**Screening crystals with the antifluorite structure by elastic constant C11**

Using UPET with PET-MAD-S 1.6, we calculate the elastic constant C11 of 10 crystals with the antifluorite structure, one at a time, looking for a value of 170.89 GPa within 4.00 GPa. The table below lists the formation energy of every candidate, taken from earlier calculations.

| candidate | formation energy (eV/atom) |
|---|---|
| Al2Pd | −0.616 |
| In2Au | −0.288 |
| Al2Pt | −0.964 |
| Zn2Ge | 0.062 |
| Zn2Pt | −0.422 |
| Li2Pb | −0.106 |
| In2Pt | −0.608 |
| Ga2Au | −0.240 |
| Al2Cu | −0.202 |
| Ga2Pt | −0.627 |

To guide the choice, we rely on earlier results for crystals with the antifluorite structure: where the formation energy is higher, the elastic constant C11 is mostly lower.

Our first candidate, Zn2Pt, gives 127.25 GPa.

Since the value is too low, we try Ga2Pt, whose formation energy is lower at −0.627 eV/atom. The result is 123.74 GPa.

The result for Ga2Pt moved away from the target, against the rule of thumb, so the formation energy is not all that matters. The search continues. To bring the value up, we pick a crystal with a lower formation energy: Al2Pt, at −0.964 eV/atom. This gives 169.98 GPa.

That is within the tolerance, so the search ends here after three runs.